**Which of the films that contain silicon has the wanted ionisation energy**

Which crystal, of 16 films that contain silicon, reaches an ionisation energy of 6.174 eV, within 0.090 eV? Candidates are calculated singly with LDA in CP2K 2026.2. Before these calculations, each structure was relaxed with PBE.

Known values of the band gap, from earlier calculations:

```
candidate,crystal structure,film,band gap (eV)
Si15As2N18(0001),–,"7 Å, As at the surface",1.2
SiGe2Pb(010),Cm,4.2 Å,0.4
CaAl2Si2(11-20),P-3m1,4.2 Å,0.7
SiGe6(100),C2/m,"16.3 Å, H-capped",0.5
Si3C(11-20),P3m1,6.8 Å,0.2
SiGe2C3(010),Cm,6.4 Å,0.3
Y2Si2O7(110),C2/m,5.4 Å,3.5
MgSiN2(11-20),P3m1,4.7 Å,1.5
TiSiC2(10-10),P6_3mc,13.8 Å,0.3
Si3N4(0001),–,"7 Å, N at the surface",1.8
Si3Ge5C2(010),Cm,3.7 Å,0.7
CdSiAs2(11-20),R3m,4.2 Å,1.0
Si3Ge2Sn(11-20),P3m1,"4.1 Å, H-capped",2.1
Si15P2N18(0001),–,"7 Å, P at the surface",1.4
SiO2(010),Pna2_1,17.8 Å,4.3
Si3SnC4(11-20),P3m1,6.4 Å,0.7
```

In earlier results for films that contain silicon, band gap and ionisation energy mostly rise together. A candidate with a larger band gap is therefore expected to have a higher ionisation energy.

SiGe2Pb(010) comes first. Its ionisation energy is 4.790 eV. Below the target. Si3N4(0001) has a larger band gap, 1.8 eV, and gives 6.186 eV. The search ends at Si3N4(0001): 6.186 eV, after two runs.